This problem asks for the thickness of a film with (11-20) faces that brings the mean nearest-neighbour distance of CoCu (WC type) to 2.360 Å, within 0.001 Å. Each run is a PBEsol calculation in Quantum ESPRESSO. Calculations can be carried out only at the following settings: 4.9, 6.1, 7.4 and 8.6 Å.

A first run is made at 4.9 Å. It gives 2.349 Å.

The first run, at the extreme setting, gave a value that was too low, which leaves only one direction open. The run at 7.4 Å comes next and yields 2.360 Å. This is within the tolerance, and the search ends here.